Among 12 crystals of space group P-31c that contain fluorine, one with a volume per atom of 14.0 Å³, within 0.2 Å³, was searched for by calculating candidates one by one with PBE+U in VASP.

Known values of the mean atomic mass for all candidates are given in the following table.

| candidate | mean atomic mass (u) |
|---|---|
| TlCdFeF6 | 54.07 |
| SrMgMnF6 | 31.21 |
| SrLiCrF6 | 28.95 |
| NaSrNiF6 | 31.48 |
| CaLiCrF6 | 23.67 |
| CaCoAgF6 | 35.65 |
| NaCaNiF6 | 26.19 |
| MnCuHgF6 | 48.12 |
| LiZnFeF6 | 26.91 |
| CrAgPdF6 | 42.25 |
| NaMgNiF6 | 24.44 |
| CrAgPbF6 | 53.45 |

Guided by earlier results for crystals of space group P-31c that contain fluorine, candidates were chosen on the basis that a higher mean atomic mass mostly goes with a larger volume per atom among them.

Starting with CaLiCrF6, we obtain a volume per atom of 12.8 Å³.

With the value below the target, we turned to NaSrNiF6, whose mean atomic mass is higher at 31.48 u, giving 15.0 Å³.

Being too high, the value calls for a lower mean atomic mass. For NaMgNiF6, with 24.44 u, the result is 11.7 Å³.

Following the linear estimate of about 29.35 u for the mean atomic mass, the next candidate was SrLiCrF6 (28.95 u), which yields 14.0 Å³.

Accordingly, this is the crystal being sought, found after four runs.